## Matching a prescribed defect formation energy within a set of point defects in crystals that contain nitrogen

Which of 10 point defects in crystals that contain nitrogen has a defect formation energy of 4.34 eV, within 0.20 eV, is settled here by calculating the candidates one after another with PBEsol in the unnamed plane-wave code.

The table below lists the outward shift of the neighbours of each candidate, taken from earlier calculations.

```
candidate   crystal structure                                                     defect  mean outward shift of neighbours (Å)
Ta4NbN5                 P-6m2                 Ta vacancy (site 1 of 2), cell of 39 atoms                                 0.073
Sc2GaIn2N5                R3m                 In vacancy (site 2 of 2), cell of 29 atoms                                 0.132
AlInSbN                  P3m1                                N vacancy, cell of 35 atoms                                -0.892
ZrHfTi2N4                C2/m                               Hf vacancy, cell of 31 atoms                                 0.063
Hf2Ti4C3N3                 Cm  Ti-on-Hf antisite (next to 4 C and 2 N), cell of 24 atoms                                -0.045
NbWCN                    Pmm2                          C-on-N antisite, cell of 32 atoms                                -0.003
Ga3InN4                P6_3mc                        Ga-on-In antisite, cell of 48 atoms                                -0.152
AlGaIn2N4                P2_1        N vacancy (next to 1 Ga and 3 In), cell of 31 atoms                                -0.100
ScInN2                   R-3m                                N vacancy, cell of 27 atoms                                 0.023
TiSiN2O                    Cc        N vacancy (next to 2 Si and 1 Ti), cell of 29 atoms                                -0.115
```

Earlier results for point defects in crystals that contain nitrogen show that those with a larger outward shift of the neighbours mostly have a higher defect formation energy. This guides the choice among the candidates. With the Ti-on-Hf antisite in Hf2Ti4C3N3 as the first candidate, the result is -0.01 eV. Next comes the In vacancy in Sc2GaIn2N5, chosen for its larger outward shift of the neighbours of 0.132 Å because the last result was too low, and it yields 4.51 eV. The In vacancy in Sc2GaIn2N5 meets the target with 4.51 eV, after two runs.